The question is which of 10 crystals of space group R-3m has a mean nearest-neighbour distance of 2.024 Å, within 0.040 Å. The mean nearest-neighbour distance is calculated one candidate at a time with MACE-MPA-0 in MACE. Below, the candidates are listed with their known mean atomic mass.

| candidate | mean atomic mass (u) |
|---|---|
| CsIBr2 | 105 |
| CdPb3Te4 | 156 |
| Si5GeN8 | 23 |
| BSb | 66 |
| Sc4AlN5 | 28 |
| Hf2Nb3C5 | 70 |
| NaAg4Bi2 | 125 |
| ZnSn3S4 | 69 |
| Ga2TeS | 75 |
| Mg2ZnPt3 | 117 |

Earlier results for crystals of space group R-3m show that those with a higher mean atomic mass mostly have a larger mean nearest-neighbour distance. This trend guides the choice of candidates.

The calculation for Hf2Nb3C5 comes first. It yields 2.270 Å. The target is lower than this result. A candidate with a lower mean atomic mass is therefore chosen. BSb, at 66 u, gives 2.023 Å. This matches the target of 2.024 Å within the tolerance. It is the crystal that was sought.